# Matching a target band gap within a set of crystals of space group I-4

The question here is which of 12 crystals of space group I-4 has a band gap of 0.643 eV to within 0.090 eV. We calculate the band gap candidate by candidate with PBEsol, using VASP.

Earlier calculations give the volume per atom for every candidate, as summarised in the following table.

```json
[
  {"candidate": "MgAg2SnSe4", "volume per atom (Å³)": 26.71},
  {"candidate": "HfTiGe2O8", "volume per atom (Å³)": 9.80},
  {"candidate": "Al2CuAgTe4", "volume per atom (Å³)": 28.37},
  {"candidate": "Zn2SiGeAs4", "volume per atom (Å³)": 21.90},
  {"candidate": "VBi2SbO8", "volume per atom (Å³)": 13.09},
  {"candidate": "SrMgMoPbO6", "volume per atom (Å³)": 12.32},
  {"candidate": "In2HgTe4", "volume per atom (Å³)": 34.46},
  {"candidate": "AlGa4P5", "volume per atom (Å³)": 20.18},
  {"candidate": "MgHgGePbAs4", "volume per atom (Å³)": 27.11},
  {"candidate": "Ga5AsP4", "volume per atom (Å³)": 20.55},
  {"candidate": "MgAg2GeTe4", "volume per atom (Å³)": 31.03},
  {"candidate": "GeSnTe4", "volume per atom (Å³)": 33.78}
]
```

We are guided by earlier results for crystals of space group I-4, in which a larger volume per atom mostly came with a smaller band gap. We begin with MgHgGePbAs4, whose band gap comes out at 0.000 eV. This is too low, so we turn to a crystal with a smaller volume per atom: Zn2SiGeAs4, whose volume per atom is 21.90 Å³. It gives 0.606 eV. This meets the target of 0.643 eV within the tolerance, so the search ends with this crystal.